# Identification of a crystal of prescribed ionisation energy among films that contain germanium

An ionisation energy of 6.6 eV, to within 0.1 eV, is sought among 11 films that contain germanium. One candidate at a time is calculated with PBE in VASP 6.6.1. The geometries used here had been relaxed with PBEsol. For each candidate, the band gap from earlier calculations is given in the table below.

| candidate | crystal structure | film | band gap (eV) |
|---|---|---|---|
| GeSnTeS(11-20) | R3m | 8.3 Å | 0.69 |
| SiGe2Sn(10-10) | P6_3mc | 3.6 Å, H-capped | 1.21 |
| Si2Ge(11-20) | P3m1 | 7.8 Å, H-capped | 1.23 |
| SiGe(10-10) | wurtzite | 10.2 Å, H-capped | 0.83 |
| Si3Ge(100) | Fmm2 | 7.8 Å, H-capped | 1.28 |
| Si4GeC(010) | Imm2 | 3.6 Å | 0.19 |
| Sc2GeTe4(100) | I-4m2 | 8.7 Å | 0.50 |
| GeSn2C(11-20) | R3m | 7.8 Å | 0.17 |
| VGe2Sb(11-20) | R3m | 3.6 Å | 0.30 |
| Ge4SnTe5(010) | Cm | 4.2 Å | 0.38 |
| Al4GeO8(001) | C2/m | 7.6 Å | 1.85 |

For films that contain germanium, a higher ionisation energy has mostly been found together with a larger band gap in earlier results, and candidates are chosen on this basis.

The first candidate is Si2Ge(11-20), and its ionisation energy comes out as 4.7 eV. The value falls short of the target. Next, Al4GeO8(001) is chosen for its larger band gap (1.85 eV), and 6.6 eV is obtained. This crystal is accordingly taken as the one that was looked for, and no further crystals are examined.